The goal was to identify which of 10 crystals of space group R-3m that contain chlorine has a band gap of 1.31 eV to within 0.20 eV. For this purpose, the band gap was calculated with r2SCAN in VASP, one candidate after another.

For each candidate, the volume per atom obtained in earlier calculations is given in the table below.

```
candidate  volume per atom (Å³)
CsPbCl3                   36.17
Ag2ClF                    17.43
Ag2BrCl                   22.75
Rb2BrCl                   38.70
Rb2ICl                    42.79
KAgCl2                    25.44
CsCl                      43.24
Na2ICl                    27.71
K2ICl                     37.37
Rb2ClF                    28.49
```

Earlier results for crystals of space group R-3m that contain chlorine show that those with a larger volume per atom mostly also have a larger band gap, and this trend guided the choice among the candidates.

The search started with Ag2ClF, whose band gap comes out as 0.31 eV. The value falls short of the target, and we therefore selected Ag2BrCl, whose volume per atom of 22.75 Å³ is larger. Its calculation gives 1.28 eV. The crystal thus meets the target of 1.31 eV within the tolerance and is the one the search was aimed at.